The task is to find the share of W replaced by Fe at which the lattice parameter a of TaW (Cmmm) reaches 3.194 Å, within 0.002 Å. This is answered by calculations with PBEsol in VASP. A run may be performed at each of the settings 0, 6.25, 12.5 and 25 %, but at no other setting.

The initial calculation at 0 % yields 3.206 Å. The first run, at the extreme setting, gave a value that was too high, which leaves only one direction open. The run at 6.25 % comes next and yields 3.195 Å. This lies within the tolerance of the target value, and no further runs are needed.